Screening crystals that contain oxygen by density

We are looking for a crystal among 11 crystals that contain oxygen whose density is 6.426 g/cm³, give or take 0.200 g/cm³. Each candidate is calculated separately with optB88-vdW in VASP 6.6.1.

The table below lists the mean atomic mass of each candidate, which is already known.

<table>
<tr><th>candidate</th><th>mean atomic mass (u)</th></tr>
<tr><td>Na2O (antifluorite)</td><td>20.66</td></tr>
<tr><td>GeSnO4 (Cmmm)</td><td>42.56</td></tr>
<tr><td>Ag2O (antifluorite)</td><td>77.25</td></tr>
<tr><td>V2O5 (P2_1/m)</td><td>25.98</td></tr>
<tr><td>Li2InRhO4 (P-3m1)</td><td>36.95</td></tr>
<tr><td>SrCaTi2O6 (Fm-3m)</td><td>31.94</td></tr>
<tr><td>PbSeO (P2_13)</td><td>100.72</td></tr>
<tr><td>MgCu3O4 (P4/mmm)</td><td>34.87</td></tr>
<tr><td>Ba2LaSbO6 (Fm-3m)</td><td>63.13</td></tr>
<tr><td>Ga2O3 (C2/m)</td><td>37.49</td></tr>
<tr><td>Li2ScRhO4 (P-3m1)</td><td>28.22</td></tr>
</table>

Earlier results for crystals that contain oxygen show that those with a higher mean atomic mass mostly have a higher density. We use this to guide the choice.

For Na2O, the first crystal we try, the result is 2.435 g/cm³. That is too low, so we move to a crystal with a higher mean atomic mass: Ag2O, at 77.25 u. It gives 8.120 g/cm³. Fitting a straight line to the last two results gives a mean atomic mass of about 60.39 u. The best match left is Ba2LaSbO6 (63.13 u), which comes out at 6.372 g/cm³. This crystal meets the target of 6.426 g/cm³ within the tolerance, so we stop after three runs.